Finding the pressure at which SiO2 (P3_221) has the c-axis lattice thermal conductivity at 300 K we want

The goal is a c-axis lattice thermal conductivity at 300 K of 15.7 W/(m K) for SiO2 (P3_221), within 0.7 W/(m K). We look for the pressure that gives it. The runs use PBEsol in the unnamed code. There are runs at 0, 4, 8 and 12 GPa. Those are the only settings we can use.

We start at 8 GPa. The result is 19.8 W/(m K). We are above the target. To learn which way to move, we run at 0 GPa. The result is 7.2 W/(m K).

From a straight line through the last two runs, the target sits at roughly 5.4 GPa. Running at 4 GPa, the closest option, gives 15.3 W/(m K). That result falls inside the tolerance. The search ends here, with three runs in total.